Target: a density of 9.90 g/cm³ for RbLiAu2 (P4/mmm), within 0.09 g/cm³. The setting varied is pressure, and the density is calculated with PBEsol using VASP. Runs are available only at 0, 2, 4 and 8 GPa.

Run 1 was made at 0 GPa and gave 9.29 g/cm³.

At this stage the value is too low. Given that pressure raises the density, 2 GPa is the setting to try. It returns 9.86 g/cm³.

Since this is within tolerance, the search ends after two runs.